To find the biaxial strain in the (0001) plane that gives LiNbO2 (P6_3/mmc) a band gap of 1.45 eV (within 0.01 eV), I ran VASP with PBEsol at several settings. The calculations can only be done at 0, +1, +2 and +3 %, so those are the values to pick from.

The starting point was 0 %, which gave 1.66 eV. My first run was at an end of the range. The value came out too high. That leaves settings on one side only, so I moved to +2 %. It gives 1.54 eV. Drawing a straight line through the last two points gives about +3.5 %. The closest I could run was +3 %, which gave 1.45 eV. This lies within the tolerance of the target. The search took three runs.

Below is each run I described, in the same order.

| strain (%) | band gap (eV) |
|---|---|
| 0 | 1.66 |
| 2 | 1.54 |
| 3 | 1.45 |